Given 13 crystals that contain cadmium, we look for one whose volume per atom equals 26.079 Å³ within 0.900 Å³, calculating candidates one by one with PBE in the unnamed plane-wave code. The candidates and their known mean atomic masses:

| candidate | structure | mean atomic mass (u) |
|---|---|---|
| Cd3Hg3Te2SeS3 | P31m | 114.1 |
| Cr2CdS4 | spinel | 49.2 |
| Cd5Te4Se | R3m | 115.1 |
| BeCdTeSe | P3m1 | 82.0 |
| Zn3Cd2PbSe6 | Cm | 91.8 |
| ZnCd3Sn2Se5S | P3m1 | 88.9 |
| Sc2Zn2CdO6 | R3m | 39.0 |
| Mg2ZnCdTe4 | Cm | 92.1 |
| CdHg5SeS5 | Pm | 112.9 |
| Li2CdPt | F-43m | 80.3 |
| CdSO4 | Pmn2_1 | 34.7 |
| ZnCd2SnO4 | P4mm | 59.1 |
| CdTe | wurtzite | 120.0 |

The choice is guided by a trend seen in earlier results for crystals that contain cadmium: a higher mean atomic mass mostly comes with a larger volume per atom.

The first run concerns CdHg5SeS5 and gives 27.346 Å³. This result is too high. A crystal with a lower mean atomic mass is tried next. That is Zn3Cd2PbSe6, with a mean atomic mass of 91.8 u. It gives 26.999 Å³. A straight line through the last two results puts the target at a mean atomic mass of about 35.9 u. Of the remaining candidates, CdSO4 comes nearest (34.7 u). It gives 13.060 Å³. Linear estimate from the last two points: a mean atomic mass of about 88.0 u. The closest remaining candidate is ZnCd3Sn2Se5S, at 88.9 u, which gives 30.262 Å³. Drawing a straight line through the last two points gives a target mean atomic mass of about 75.7 u. The candidate closest to this is Li2CdPt, with 80.3 u. It yields 16.237 Å³. A linear estimate based on the last two runs points to a mean atomic mass of about 86.3 u. BeCdTeSe, at 82.0 u, is the nearest remaining choice and gives 26.032 Å³. This crystal is the one sought, and the search ends.